Calculations with PBEsol in VASP seek the biaxial strain in the (010) plane at which the minimum direct gap of BaPb2As2O8 (P1) equals 3.46 eV, within 0.01 eV. The possible settings are -2, -1, 0, +1 and +2 %. Values between them were not calculated.

At 0 %, the first result is 3.55 eV. This lies above the target. To find the direction, a run at +1 % follows. It yields 3.50 eV. A straight line through the last two runs reaches the target at about +1.8 %. The nearest available setting is +2 %. It gives 3.46 eV. The result lies within the tolerance. No further runs were needed.

A full list of the runs follows. The table keeps the order in which they were made.

```
strain (%)  minimum direct gap (eV)
0                              3.55
1                              3.50
2                              3.46
```